# Ba2TaBiO6 (P4/mmm): adjusting the pressure to obtain a set lattice parameter a

For Ba2TaBiO6 (P4/mmm), the pressure was varied to bring the lattice parameter a to 4.336 Å, within 0.004 Å. Each run was a PET-OMat-S calculation in UPET 0.3.1. Runs were possible only at the settings 0, 2.5, 5 and 7.5 GPa, so the calculations were limited to these values.

At 2.5 GPa, the first calculation gave 4.306 Å. At this point the value was too low. From physics, pressure usually shortens the lattice parameters. Following this, 0 GPa was run next and gave 4.333 Å. Since this lay within the tolerance, no further runs were needed, and two runs had been made in total.